Which strain along [0001] under uniaxial stress gives TaWC2 (R-3m) a Fermi velocity of 7.35 ×10⁵ m/s? We accept results within 0.01 ×10⁵ m/s. The calculations use VASP with PBE. The choice is limited to 0, +1.2, +2.4 and +3.6 %. A run at a setting in between is not possible.

We begin with +3.6 % and obtain 7.54 ×10⁵ m/s. The first run already sat at an end of the range and came out too high. So the search can only move in one direction. We try +2.4 % next. It gives 7.53 ×10⁵ m/s.

Still not there. We continue in the same direction to 0 %, which gives 7.35 ×10⁵ m/s. It is within the tolerance. So three runs were enough to reach the target.